# Exercise: choosing from films that contain oxygen by ionisation energy

We searched among 9 films that contain oxygen for one with an ionisation energy of 7.8 eV, within 0.1 eV, calculating the ionisation energy of one candidate at a time with r2SCAN+D3(BJ)-ATM in the unnamed code. The structures used here had first been relaxed with a different method, r2SCAN. The band gap of each candidate was already known from earlier calculations and is listed below.

| candidate | crystal structure | film | band gap (eV) |
|---|---|---|---|
| ScIn2Cu3O6(010) | C2/m | 14.8 Å | 0.84 |
| MgZn4O5(110) | I4/mmm | 6.4 Å | 1.66 |
| ZrHf3O8(100) | Cmmm | 6.8 Å | 4.56 |
| TiO2(11-20) | P6_222 | 6.7 Å | 3.16 |
| KNa2AsO4(100) | I-42m | 8.6 Å | 3.87 |
| LiNbO2(11-20) | P6_3/mmc | 7.2 Å | 0.55 |
| AlInCu2O4(10-10) | P-3m1 | 8.0 Å | 0.65 |
| LiNbO3(001) | C2/c | 19.6 Å | 3.20 |
| LaYO3(10-10) | R32 | 6.9 Å | 3.23 |

For films that contain oxygen, earlier results indicated that a larger band gap mostly went with a higher ionisation energy. We used this to choose among the candidates.

The first candidate was AlInCu2O4(10-10), whose ionisation energy came out as 4.8 eV. The last value fell short of the target, so LaYO3(10-10), with its larger band gap of 3.23 eV, was calculated next, giving 4.6 eV. The result for LaYO3(10-10) moved away from the target, against the rule of thumb, so band gap was not all that counted. The search went on. Since the value was below the target, the search moved to a larger band gap with ZrHf3O8(100), at 4.56 eV, which gave 7.7 eV. The value was close enough to 7.8 eV, and the search stopped with this crystal.